At which share of I replaced by Cl does the formation energy of Cs2TeI6 (Fm-3m) come to -1.1200 eV/atom, within 0.0200 eV/atom? The search answers this with PET-MAD-S 1.6 calculations in UPET. Calculations are available only at 0, 33.3, 50, 83.3 and 100 %.

At 50 %, the first run gives -1.3129 eV/atom. The value so far is below the target. The direction of change is not yet known. A second run at 0 % gives -1.1211 eV/atom. The tolerance is met. The search took two runs in total.